For PtW3 (Pm-3n), the task is to locate the share of W replaced by Ta that gives a bulk modulus of 261.10 GPa, with a tolerance of 8.00 GPa. The runs are done with PET-OMAD-S in UPET 0.3.1. It is worth keeping in mind that the runs are limited to a fixed set of settings, namely 16.7, 66.7, 83.3 and 100 %.

Our first run is at 66.7 %. It gives 246.81 GPa.

This value lies below the target. One run alone does not tell us in which direction to go, so we try 16.7 % next and obtain 286.11 GPa.

At this point the target of 261.10 GPa is bracketed by the neighbouring settings 16.7 % and 66.7 %, yet both results still miss the tolerance. The closest result belongs to 66.7 %, namely 246.81 GPa. If we join the two results by a straight line, it crosses the target at about 49 %.